**Search of crystals of space group P3m1 that contain nitrogen for a given effective electron mass**

Target: an effective electron mass of 0.344 mₑ within 0.020 mₑ, among 11 crystals of space group P3m1 that contain nitrogen. Each candidate is calculated in turn with LDA in VASP 6.6.1. Earlier calculations provide the minimum direct gap of every candidate, listed below.

\begin{tabular}{lr}
\hline
candidate & minimum direct gap (eV) \\
\hline
HfCdN2 & 1.3 \\
AlGaBN3 & 3.6 \\
YScN2 & 1.8 \\
LuInN2 & 1.1 \\
Y2Al3GaN6 & 1.1 \\
ScAl2GaN4 & 2.9 \\
YScGaN3 & 1.6 \\
YGa5N6 & 1.8 \\
ScAlGaN3 & 1.9 \\
Al4GaInN6 & 1.5 \\
YGaBiN3 & 0.5 \\
\hline
\end{tabular}

The choice is guided by earlier results for crystals of space group P3m1 that contain nitrogen: where the minimum direct gap is larger, the effective electron mass is mostly larger as well. AlGaBN3 comes first and gives 0.403 mₑ. The result is too high, so ScAl2GaN4 follows, with a smaller minimum direct gap of 2.9 eV. It yields 0.877 mₑ. With ScAl2GaN4, the result moves away from the target despite its minimum direct gap. The search proceeds. Since the value is too high, the search moves to a smaller minimum direct gap: LuInN2 (1.1 eV), giving 0.152 mₑ. A linear estimate from the last two results places the target near a minimum direct gap of 1.6 eV. The closest remaining candidate is YScGaN3, at 1.6 eV, giving 0.343 mₑ. This crystal meets the target 0.344 mₑ within the tolerance and ends the search after four runs.